Screening crystals of space group C2/m for a target band gap

We search 13 crystals of space group C2/m for a band gap of 1.61 eV, within 0.20 eV, running r2SCAN+D3(BJ) in the unnamed plane-wave code on a single candidate at each step.

Earlier calculations provide the following values of the mean nearest-neighbour distance for the candidates.

| candidate | mean nearest-neighbour distance (Å) |
|---|---|
| Zr2TiTe6 | 2.8332 |
| ZrHfS4 | 2.5437 |
| Sn2O3 | 2.0717 |
| VSnS4 | 2.4309 |
| Al2Se5 | 2.4107 |
| Sb2S3 | 2.4803 |
| BiSbSe3 | 2.6804 |
| Al2Ga2SiO8 | 1.7678 |
| TiZnO3 | 1.9153 |
| Zr3Hf2S10 | 2.5487 |
| CaMgH4O4 | 1.2101 |
| Hg3Bi2S2Cl8 | 2.5855 |
| HfSnSeS3 | 2.5633 |

The choice follows a trend in earlier results for crystals of space group C2/m: where the mean nearest-neighbour distance is larger, the band gap is mostly smaller. A calculation on ZrHfS4 opens the search and returns 1.22 eV. This is too low, so the next candidate has a smaller mean nearest-neighbour distance: VSnS4, at 2.4309 Å. It gives 0.00 eV. For VSnS4, the rule of thumb fails: the result moves away from the target. The mean nearest-neighbour distance is therefore only a rough guide, and we keep searching. Since the value is too low, the next choice is TiZnO3, with a smaller mean nearest-neighbour distance of 1.9153 Å. The calculation returns 2.32 eV. A straight line through the last two results puts the target at a mean nearest-neighbour distance of about 2.0731 Å. Of the remaining candidates, Sn2O3 comes nearest (2.0717 Å) and gives 1.57 eV. This crystal is the one the search looks for, so the search ends here.